**Which biaxial strain in the (100) plane gives CoNi3Si8 (C2/m) the wanted strain normal to the plane**

To find the biaxial strain in the (100) plane that gives CoNi3Si8 (C2/m) a strain normal to the plane of -1.13 % within 0.10 %, I ran vdW-DF-C09 calculations in SIESTA. The setup allows runs at -2, -1, +1 and +2 % and at no other settings.

The first setting is -1 %. The result is 0.64 %. The value so far is too high. Since a crystal that is stretched in a plane usually gets thinner across it, the next run was +1 %, which gave -0.60 %. From a straight line through the last two points, the target falls at about +1.9 %. At +2 %, the nearest setting, the result is -1.13 %. The result is within the tolerance. The search is finished after three runs.